An elastic constant C11 of 450 GPa, to within 10 GPa, is sought among 14 crystals that contain carbon. Each candidate in turn is calculated with SevenNet-l3i5 in SevenNet 0.13.0. The following table lists the formation energy of the candidates, drawn from calculations carried out earlier.

| candidate | formation energy (eV/atom) |
|---|---|
| TaMoSiC (R3m) | -0.361 |
| Ti2NbAs2C (P3m1) | -0.778 |
| HfTaC2 (P4/mmm) | -0.845 |
| TiTa2V5C4 (P3m1) | -0.515 |
| TiAl4C4 (P-3m1) | -0.283 |
| ZrHfAl4C5 (R3m) | -0.439 |
| ZnCr4SnC2 (P-6m2) | -0.100 |
| LaCo2C2 (I4/mmm) | -0.222 |
| Ti3Mo3Si2C4 (P3m1) | -0.539 |
| ZrNbC2 (P4/nmm) | -0.697 |
| HfTa2C3 (I4/mmm) | -0.778 |
| ZrW3C4 (R-3m) | -0.114 |
| NbMoCN (P4/mmm) | -0.363 |
| Si3Sn4C (P3m1) | 0.456 |

The choice is guided by earlier results for crystals that contain carbon: within that group, those with a higher formation energy mostly show a lower elastic constant C11.

The search starts with TaMoSiC, which gives 254 GPa. Too low, so the search moves to a lower formation energy. HfTaC2, at -0.845 eV/atom, yields 505 GPa. The result is above the target, which points to a crystal with a higher formation energy. ZrNbC2, whose formation energy is -0.697 eV/atom, gives 450 GPa. This is the crystal sought, as its value is close enough to 450 GPa.